**Locating a required surface energy among films with (001) faces that contain selenium**

This search aims to identify, among 14 films with (001) faces that contain selenium, one whose surface energy equals 1.002 J/m² within 0.040 J/m². The surface energy of each candidate is computed individually with PBEsol in VASP 6.6.1.

For each candidate, the mean nearest-neighbour distance has already been calculated. The values are as follows.

```
candidate         crystal structure    film  mean nearest-neighbour distance (Å)
NaNiSe2(001)                   C2/c   7.3 Å                               2.3988
Co2SbAsSe2(001)                P2_1  17.4 Å                               2.3496
FeCo2Se4(001)                  C2/m   5.3 Å                               2.2341
OsSe2(001)                     Pa-3  11.9 Å                               2.4136
Co3Se4(001)                    C2/m   5.3 Å                               2.1833
Pb3Te2Se(001)                  Immm   6.7 Å                               3.0668
PbSe(001)                 rock salt   9.2 Å                               2.9610
InSe(001)                      Pnnm   4.1 Å                               2.6542
YSe(001)                  rock salt   8.5 Å                               2.7590
PdSe2(001)                     Pa-3  12.4 Å                               2.4627
HfSnSe4(001)                 I4_1/a   6.9 Å                               2.6159
Ta4GaSe8(001)                 F-43m  10.3 Å                               2.4806
Ta4InTe4Se4(001)              F-43m  11.0 Å                               2.6038
OsSbSe(001)                  P2_1/c   8.9 Å                               2.4565
```

For films with (001) faces that contain selenium, the surface energy is mostly lower where the mean nearest-neighbour distance is larger, according to earlier results. This relation informs the selection.

Beginning with HfSnSe4(001), the calculation yields a surface energy of 0.469 J/m². Since the value falls short of the target, the next candidate should have a smaller mean nearest-neighbour distance. The calculation for FeCo2Se4(001), whose mean nearest-neighbour distance is 2.2341 Å, gives 1.000 J/m². This satisfies the tolerance, so the crystal is the one sought. The search required two runs in total.